Which of 12 point defects in crystals that contain carbon has a defect formation energy of -1.01 eV, within 0.20 eV, is determined by calculating the defect formation energy for one candidate at a time with SevenNet-0 in SevenNet 0.13.0. The outward shift of the neighbours of each candidate is known from earlier calculations and is listed below.

```
candidate	crystal structure	defect	mean outward shift of neighbours (Å)
Ti6AlInC2	P4/mmm	Ti vacancy (site 2 of 3), cell of 29 atoms	-0.008
Sc3C2F	P-3m1	F vacancy, cell of 23 atoms	0.024
ZrHfCN	P3m1	N vacancy, cell of 35 atoms	0.058
Si4GeSnC4	I-4	Si-on-Sn antisite, cell of 40 atoms	-0.205
HfNb3Al2C2	P3m1	Nb-on-Hf antisite, cell of 32 atoms	-0.015
SiGe4C5	Cm	C vacancy (site 2 of 5), cell of 29 atoms	-0.138
Hf5CN4	R-3m	Hf vacancy (site 1 of 3), cell of 29 atoms	0.113
TiNbAlC	P-3m1	C-on-Al antisite, cell of 32 atoms	0.003
Ta3SiC4	P-43m	Ta vacancy, cell of 31 atoms	0.288
NbC	NiAs type	Nb vacancy, cell of 35 atoms	0.086
YB2C2	P4/mbm	B vacancy, cell of 39 atoms	0.103
Si3SnC4	P-43m	Si vacancy, cell of 31 atoms	0.172
```

For point defects in crystals that contain carbon, earlier results indicate that the defect formation energy is mostly higher where the outward shift of the neighbours is larger. Candidates are chosen accordingly. For the Hf vacancy in Hf5CN4, the first candidate, a defect formation energy of 2.33 eV is obtained. With the result too high, the Nb-on-Hf antisite in HfNb3Al2C2 is calculated next, as its outward shift of the neighbours of -0.015 Å is smaller. The value obtained is 0.23 eV. A straight-line estimate through the last two results gives an outward shift of the neighbours of about -0.091 Å. The nearest remaining candidate, the C vacancy in SiGe4C5 at -0.138 Å, yields 0.27 eV. For the C vacancy in SiGe4C5, the result departs from the target, against the expected tendency. This shows that more than the outward shift of the neighbours is involved. The search proceeds. A smaller outward shift of the neighbours is sought because the last value is too high. The candidate the Si-on-Sn antisite in Si4GeSnC4 (-0.205 Å) is taken and gives -1.11 eV. This is the crystal that was looked for. The search is concluded after four runs.